### Search among crystals that contain tungsten for a given elastic constant C33

Target: an elastic constant C33 of 354.5 GPa ± 8.0 GPa. Candidates: 9 crystals that contain tungsten. Method: r2SCAN, the unnamed code, one candidate per run. The table below lists the volume per atom of each candidate, taken from earlier calculations.

```
candidate          volume per atom (Å³)
Nb2WCN2 (P-6m2)                    10.8
Nb3Al2W3 (R32)                     16.3
TiW2 (CdI2 type)                   15.9
NbWSi3Ge (P4mm)                    14.4
Al5CuWMo (P4/mmm)                  14.5
NbAl10W (P312)                     15.5
Ta3Al2W3 (R32)                     16.3
WN (NiAs type)                     10.2
CuIr2W (P4/mmm)                    14.0
```

Within crystals that contain tungsten, the volume per atom and the elastic constant C33 have so far tended to move in opposite directions, those with a larger volume per atom mostly having a lower elastic constant C33. This informs the selection.

NbAl10W is calculated first, giving an elastic constant C33 of 277.8 GPa.

Too low. Moving to a smaller volume per atom, the search takes CuIr2W, whose volume per atom is 14.0 Å³, and obtains 357.1 GPa.

The result matches the target of 354.5 GPa, so this crystal is the one looked for, found after two runs.